The aim is the strain along [11-20] under uniaxial stress giving LaH2F (P6/mmm) a maximum zone-centre phonon frequency without LO shift of 1154 cm⁻¹, within 4 cm⁻¹, found by PBEsol calculations in VASP. The runs are restricted to -2, -1, 0, +1 and +2 %.

Initially, at 0 %, the value is 1122 cm⁻¹. The value is too low, and one run does not show which way to go, so -2 % is tried next: 1165 cm⁻¹.

The target lies between the results at -2 % and 0 %, so -1 % is tried next, giving 1144 cm⁻¹. The target of 1154 cm⁻¹ falls between the results of the neighbouring settings -2 % and -1 %, and the search ends without a setting that meets it. Linear interpolation suggests about -1.5 %. Of the two, -1 % is closer, with 1144 cm⁻¹.